Here we're looking for the pressure that gives SiGe (zinc blende) a minimum direct gap of 3.026 eV, within 0.030 eV. The calculations are done with HSE06@PBE in GPAW 26.7.0. The geometries come from an earlier relaxation with LDA. Keep in mind that the choices are 0, 2, 4 and 6 GPa. We can't do a run at any other setting.

Our first run is at 4 GPa, and it comes out at 3.278 eV. We're over the target. To see which way things go, we try 2 GPa, and that gives 3.033 eV. So we're within the tolerance, and that ends the search.